Aim: find which of 12 crystals that contain magnesium has a Debye temperature of 356.67 K, within 20.00 K. The Debye temperature is calculated with WC in SIESTA 5.4.2, one candidate at a time.

Known mean atomic mass of the candidates:

| candidate | structure | mean atomic mass (u) |
|---|---|---|
| CaMg2As2 | P-3m1 | 48 |
| MgNi2Te3 | P6_322 | 87 |
| MgPbN2 | R-3m | 65 |
| MgCu2 | P6/mmm | 50 |
| MgO | rock salt | 20 |
| Mg3BN3 | P4/mmm | 18 |
| MgHgPb2As4 | I-4 | 117 |
| MgZn2CdSe4 | P-42m | 73 |
| CaMg2Bi2 | P-3m1 | 101 |
| MgTe | NiAs type | 76 |
| CaMg2Sb2 | P-3m1 | 66 |
| MgSnN2 | R-3m | 43 |

For crystals that contain magnesium, earlier results link mean atomic mass and Debye temperature. A higher mean atomic mass mostly comes with a lower Debye temperature. The choice below follows this. MgNi2Te3 is calculated first. The Debye temperature is 239.87 K. The last result is too low, so the search moves to a lower mean atomic mass. MgZn2CdSe4 (73 u) gives 231.05 K. MgZn2CdSe4 moved the value away from the target, against the rule of thumb. The mean atomic mass alone does not decide the result. The search continues. To bring the value up, I go to a crystal with a lower mean atomic mass: MgCu2 (50 u). It gives 366.58 K. It meets the target of 356.67 K within the tolerance. The search stops after three runs.